Among 11 crystals that contain titanium, we look for one with a density of states near the Fermi level of 0.52 states/eV per atom within 0.04 states/eV per atom, calculating the density of states near the Fermi level with revPBE in GPAW for one candidate at a time. For the structures, we rely on a prior relaxation with r2SCAN. The table below lists the known mean atomic mass of every candidate.

| candidate | mean atomic mass (u) |
|---|---|
| HfTi3C4 (C2/m) | 46.3 |
| Ti3VSi2Ge2 (Pm) | 49.5 |
| TiMo (Cmme) | 71.9 |
| TiMo (Pmm2) | 71.9 |
| HfTi3Si2Ge2 (Pm) | 65.4 |
| Ti3Ga (P4/mmm) | 53.3 |
| TiMo (CsCl type) | 71.9 |
| ZrTi3Si2Ge2 (Pm) | 54.5 |
| Ti2SiGe3 (Cm) | 57.0 |
| TiSiGe (Fdd2) | 49.5 |
| ZrTi2VSi4 (Pmmm) | 43.8 |

The choice follows a trend from earlier results for crystals that contain titanium: where the mean atomic mass is higher, the density of states near the Fermi level is mostly higher as well. We begin with TiMo (CsCl type), which gives 1.77 states/eV per atom. The result is too high. A lower mean atomic mass points to HfTi3C4, with 46.3 u, and the calculation gives 0.15 states/eV per atom. A straight line through the last two results crosses the target at a mean atomic mass near 52.1 u. We therefore calculate Ti3Ga, whose mean atomic mass of 53.3 u is closest, and get 1.36 states/eV per atom. To bring the result down, we take a crystal with a lower mean atomic mass, namely Ti3VSi2Ge2 at 49.5 u. Its result is 0.53 states/eV per atom. The result matches the target within the tolerance, which identifies this crystal as the one sought.